Protocol: selecting one of the crystals that contain zinc by its maximum zone-centre phonon frequency without LO shift

Which of 10 crystals that contain zinc has a maximum zone-centre phonon frequency without LO shift of 315.90 cm⁻¹, within 6.00 cm⁻¹? I calculate the maximum zone-centre phonon frequency without LO shift candidate by candidate with PET-OMat-S+D3(BJ) in UPET 0.3.1. The table below lists the volume per atom of each candidate, taken from earlier calculations.

```
candidate,structure,volume per atom (Å³)
Zn3TeSe2,I-4m2,24.5
ZnPbTe2,P6_3mc,34.1
Zn2SiGeSe6,R3,21.7
ZnAlCuSe3,Cm,21.8
CsZnP,P-6m2,27.9
MgZnCl4,C2/m,21.6
Zn3CdSe2S2,P3m1,22.4
ZnCdBrN,R3m,16.6
ZnS,wurtzite,19.5
MgZn2SeS2,P3m1,21.5
```

I guide the choice by a trend seen in earlier results for crystals that contain zinc: those with a larger volume per atom mostly have a lower maximum zone-centre phonon frequency without LO shift.

1. My first calculation is for ZnAlCuSe3. It gives 383.72 cm⁻¹.
2. Since the result exceeds the target, I choose Zn3TeSe2, with a larger volume per atom of 24.5 Å³. It yields 220.07 cm⁻¹.
3. From a straight line through the previous two points, I expect the target at a volume per atom of roughly 22.9 Å³. I calculate Zn3CdSe2S2 (22.4 Å³), the nearest one left, and obtain 319.58 cm⁻¹.

With this crystal the target is met, and I end the search after three runs.